To establish the share of Pd replaced by Au that gives PdPt4 (R-3m) a lattice parameter a of 4.8073 Å (tolerance 0.0020 Å), a series of EAM calculations was performed with LAMMPS. Runs are available at 0, 33.3, 66.7 and 100 % and at no other settings.

An initial calculation at 0 % returned 4.7822 Å.

The result at the limiting setting was too low, which left a single direction open for the search. The value obtained with 33.3 % was 4.7957 Å.

A linear estimate based on the last two runs places the target near 62 %. We therefore calculated at 66.7 %, the closest available setting, and obtained 4.8079 Å.

With this value inside the tolerance, the search was concluded.